Searching crystals of three elements for a target mean nearest-neighbour distance

Candidates: 8 crystals of three elements. Wanted: a mean nearest-neighbour distance of 1.89 Å, tolerance 0.04 Å. The mean nearest-neighbour distance is computed candidate by candidate with PBEsol in VASP.

The table lists the mean atomic mass of all candidates, known beforehand.

```
candidate,mean atomic mass (u)
ZnSiN2 (P-6m2),30.37
VSiC2 (P6_3mc),25.76
MgGaCd (I-4m2),68.81
YbMg2Sb2 (P-3m1),93.04
Rb4GeS4 (P-43m),60.30
LaGdC12 (Fm-3m),31.45
Ga4SbAs3 (P3m1),78.18
InAgI2 (I4/mcm),119.12
```

Guide for this search: among crystals of three elements, those with a higher mean atomic mass mostly have a larger mean nearest-neighbour distance. This comes from earlier results. MgGaCd is calculated first. It gives 2.82 Å. That is too high. Next comes a crystal with a lower mean atomic mass: VSiC2, at 25.76 u. It gives 1.90 Å. This is the crystal the search was for. The search ends.